The question is this. At which pressure does the density of GaBSbP (P3m1) reach 5.456 g/cm³, within 0.020 g/cm³? We answer it with calculations using PET-OMAD-S in UPET 0.3.1. The available settings are limited to 0, 1.5, 3 and 6 GPa. Other settings cannot be computed.

At 0 GPa, the starting point, the value comes out as 5.126 g/cm³. Here the result is too low. Since pressure raises the density, we can tell where to look rather than guess. The next run uses 3 GPa, and it yields 5.293 g/cm³.

Following the straight line through the last two runs leads to about 5.9 GPa. So the next run is at 6 GPa, which yields 5.442 g/cm³. We are now within the tolerance, and the search is complete.